# A prescribed lattice parameter a for Ni3Pt (Cu3Au type) and the pressure required to reach it

The pressure at which the lattice parameter a of Ni3Pt (Cu3Au type) attains 3.6440 Å, to within 0.0020 Å, is to be determined. For this purpose, calculations are carried out with PBE using VASP 6.6.1. The settings open to calculation are restricted to 0, 2, 4 and 6 GPa.

A value of 3.6542 Å results from the first run, at 0 GPa.

The value obtained so far is too high. Since pressure usually shortens the lattice parameters, the next run is made at 4 GPa, which gives 3.6317 Å.

A straight line drawn through the last two points meets the target at about 1.8 GPa. The next run is carried out at the nearest available setting, 2 GPa, with the result 3.6427 Å.

The deviation from the target of 3.6440 Å is within the tolerance, so the search stops here, after three runs in all.